## Selecting from crystals of space group Cmmm by minimum direct gap

Of 10 crystals of space group Cmmm, the aim was to identify one with a minimum direct gap of 2.97 eV, to within 0.10 eV. The minimum direct gap was obtained with PBEsol in PySCF 2.15.1, candidate by candidate. The crystal structures had been relaxed with r2SCAN before these calculations were made. The mean atomic mass of each candidate was already known and is listed in the following table.

| candidate | mean atomic mass (u) |
|---|---|
| CaZr2PbO6 | 53 |
| SrCaZr2O6 | 41 |
| Sc3InN4 | 38 |
| Sc3AlN4 | 27 |
| Si2GeSnO8 | 31 |
| HfSi2SnO8 | 40 |
| BaCaZr2O6 | 46 |
| Si2SnPbO8 | 43 |
| Sc3GaN4 | 33 |
| La4TeSO4 | 78 |

For crystals of space group Cmmm, a higher mean atomic mass had mostly coincided with a larger minimum direct gap in earlier results, so candidates were selected with this in mind.

The calculation for Sc3GaN4, the first candidate, gave 0.42 eV. As the result lay below the target, CaZr2PbO6 was taken next for its higher mean atomic mass of 53 u, and it gave 2.96 eV. This crystal therefore matched the target of 2.97 eV, and the search was complete after two runs.